# The density of crystals of space group P3m1: a targeted screening

Among 12 crystals of space group P3m1, we seek one whose density equals 7.0 g/cm³ within 0.3 g/cm³, evaluating the candidates one after another with MACE-MPA-0 in MACE 0.3.16.

Each candidate's mean atomic mass, already known, appears in the table below.

| candidate | mean atomic mass (u) |
|---|---|
| NbSi3C4 | 28 |
| ScGaBN3 | 28 |
| In2TlP3 | 88 |
| Hf2WSiO8 | 58 |
| FeNi2Ir3Si3 | 93 |
| HfTa5Ge3C3 | 111 |
| Zr2CN | 52 |
| WMoN2 | 77 |
| YGaBN3 | 35 |
| ZrHfNbN3 | 67 |
| InAu | 156 |
| AlBP2 | 25 |

The choice of candidates was guided by earlier results for crystals of space group P3m1, in which a higher mean atomic mass mostly came with a higher density.

Starting with InAu, the calculated density is 10.7 g/cm³.

Since the result lies above the target, we turn to a crystal with a lower mean atomic mass, namely HfTa5Ge3C3 (111 u), which yields 10.7 g/cm³.

This is too high, so a crystal with a lower mean atomic mass comes next: ZrHfNbN3, whose mean atomic mass is 67 u. It gives 9.6 g/cm³.

The value exceeds the target, so the next candidate has a lower mean atomic mass. This is YGaBN3, with 35 u, and it gives 4.9 g/cm³.

Following a linear estimate of about 49 u for the mean atomic mass, we choose Zr2CN, the closest remaining candidate at 52 u, and obtain 6.8 g/cm³.

This is the crystal that was sought, and the search ends here.